### Finding the biaxial strain in the (010) plane at which MgWO4 (P2/c) reaches a target volume per atom

The question addressed here is the biaxial strain in the (010) plane needed for the volume per atom of MgWO4 (P2/c) to reach 11.13 Å³ within 0.02 Å³. It is answered by MACE-MPA-0+D3(BJ) calculations run in MACE 0.3.16. Calculations are available only at -3, -2, -1 and 0 %.

The search starts at 0 %, where the result is 11.27 Å³.

It is known that stretching a crystal usually gives it more volume. Given a result that is too high, the search continued with −1 %, which gave 11.14 Å³.

The result is close enough to 11.13 Å³ to lie within the tolerance, so the search stops here.